This search looks for a crystal with an elastic constant C13 of 40 GPa, within 6 GPa, among 10 crystals of space group P-3m1. Each candidate is calculated separately with PET-MAD-S 1.6 as implemented in UPET. Earlier calculations give the following values of volume per atom for the candidates.

| candidate | volume per atom (Å³) |
|---|---|
| Zr3CN2 | 12.482 |
| InAu3Ge4 | 20.763 |
| Ti3Mo3C2N4 | 10.196 |
| Rb2LiRhBr6 | 29.951 |
| Cd6Te5Se | 27.306 |
| Ti3CN2 | 9.788 |
| Hf3CN2 | 11.957 |
| K2AgBr3 | 31.259 |
| CaBe2N2 | 9.118 |
| AlIn2SbP2 | 21.404 |

The selection relies on a trend seen in earlier results for crystals of space group P-3m1: a larger volume per atom mostly accompanies a lower elastic constant C13. Starting with CaBe2N2, the calculated elastic constant C13 is 72 GPa. The result is too high. The next candidate therefore has a larger volume per atom: Zr3CN2, at 12.482 Å³, which gives 131 GPa. For Zr3CN2, the result departs from the target instead of approaching it. This indicates that the volume per atom does not account for everything. The search continues nonetheless. As the result lies above the target, Cd6Te5Se is chosen next for its larger volume per atom of 27.306 Å³. It yields 36 GPa. The result agrees with the target of 40 GPa within the tolerance, and this crystal is therefore the one that was sought.